Screening crystals with the spinel structure that contain oxygen by electronic permittivity

We calculate the electronic permittivity of 12 crystals with the spinel structure that contain oxygen with PBEsol in VASP, one candidate at a time, until one comes within 0.060 of 3.085. From earlier calculations, the band gap of every candidate is already known:

| candidate | band gap (eV) |
|---|---|
| Mg2TiO4 | 4.5 |
| MgSc2O4 | 3.8 |
| MgAl2O4 | 5.2 |
| Zn2GeO4 | 1.4 |
| ZnGa2O4 | 2.5 |
| Mg2SnO4 | 2.0 |
| HfZn2O4 | 2.6 |
| Ag2WO4 | 1.4 |
| Rb2MoO4 | 4.5 |
| Sc2CdO4 | 2.8 |
| MgIn2O4 | 1.9 |
| Zn2SiO4 | 2.5 |

Among crystals with the spinel structure that contain oxygen, a larger band gap has mostly gone with a lower electronic permittivity in earlier results, and the search uses this to choose candidates.

First up is Mg2SnO4. The calculation gives an electronic permittivity of 3.867.

Above target. Going to a larger band gap, we calculate Sc2CdO4 (2.8 eV) and get 4.632.

This did not go as the rule of thumb suggested: Sc2CdO4 took us further from the target, so there is more to it than the band gap. We need to come down, so we try MgAl2O4, whose band gap of 5.2 eV is larger. The calculation gives 3.084.

That matches 3.085 within the tolerance, so this crystal is the one, found after three runs.